Which of these 12 crystals of three elements has a band gap of 0.825 eV, within 0.050 eV? The band gap is calculated with PBEsol in Elk, one candidate at a time. For the structures, we relied on a prior relaxation with r2SCAN. The candidates and their known values of mean atomic mass are listed below.

| candidate | structure | mean atomic mass (u) |
|---|---|---|
| ScAuSi | half-Heusler | 90.00 |
| AgBiO2 | R-3m | 87.21 |
| YAuSn | P6_3mc | 134.86 |
| AlGa2As3 | I-4m2 | 65.20 |
| TaRuAs | half-Heusler | 118.98 |
| TaCuN2 | R-3m | 68.13 |
| Ta3WC4 | Pm-3m | 96.84 |
| NaBeAs | P6_3/mmc | 35.64 |
| LiNbO3 | cubic perovskite | 29.57 |
| CuAu3Sn4 | P2/m | 141.16 |
| ZnCdTe2 | P-4m2 | 108.25 |
| TiCoSb | half-Heusler | 76.19 |

Among crystals of three elements, a higher mean atomic mass has mostly gone with a smaller band gap in earlier results, and the search uses that as a guide.

1. A first calculation for ZnCdTe2 gives a band gap of 0.723 eV.
2. Too low. We move to a lower mean atomic mass and try ScAuSi (90.00 u), which gives 0.381 eV.
3. That went the wrong way: ScAuSi is further from the target, which shows that the mean atomic mass doesn't decide everything. We carry on. Since that is too low, we pick AlGa2As3, whose mean atomic mass is lower at 65.20 u. Its result is 0.817 eV.

This is the crystal the search was after, found after three runs.